Using rev-vdW-DF2 in VASP, I searched for the biaxial strain in the (0001) plane at which NbMoTe4 (P-6m2) has a density of 7.08 g/cm³, with a tolerance of 0.02 g/cm³. It should be said that runs could only be carried out at 0, +1.2, +2.4 and +3.6 %, and no intermediate settings were considered.

A first run was made at 0 %, and the result is 7.48 g/cm³. It is known that stretching a crystal usually lowers its density. As the result up to this point was too high, this pointed towards +1.2 %, which gave 7.36 g/cm³. A straight line through the last two runs reaches the target at about +4.0 %. The nearest available setting is +3.6 %, which gives 7.09 g/cm³. This is close enough to 7.08 g/cm³ to meet the tolerance, and so the search ended.